# Setting the mean nearest-neighbour distance of Al3As2P (P3m1) by adjusting the biaxial strain in the (0001) plane

The target is a mean nearest-neighbour distance of 2.4261 Å for Al3As2P (P3m1), with a tolerance of 0.0007 Å, and the setting to be varied is the biaxial strain in the (0001) plane. The calculations are done with PBEsol in VASP. For this question, the available settings are 0, +0.5, +1 and +1.5 %. Runs at any setting in between cannot be made.

The initial run is made at +0.5 % and gives 2.4177 Å. So far the value is too low. Since stretching a crystal usually moves its atoms apart, the next setting should lie on the side that corrects this, and +1 % was chosen. It gave 2.4229 Å. The last two runs define a straight line that crosses the target at about +1.31 %. Of the available settings, +1.5 % is closest, and it yields 2.4262 Å. With this result the target of 2.4261 Å is met within the tolerance, and the search ends.